The question was which pressure gave ZrTi2TaSi4 (Pmm2) a lattice parameter b of 7.4521 Å, within 0.0070 Å. It was answered with calculations using PET-OMat-S in UPET 0.3.1. Runs were possible only at the following settings: 0, 3, 6, 9 and 12 GPa.

A first calculation was made at 0 GPa. The result was 7.5272 Å. The run left the value too high. As pressure usually shortens the lattice parameters, the setting was moved to 3 GPa, and the result was 7.4889 Å. From the last two runs, a linear estimate placed the target near 5.9 GPa. The nearest available setting, 6 GPa, gave 7.4538 Å. With the result within the tolerance around the target of 7.4521 Å, the search was complete after three runs.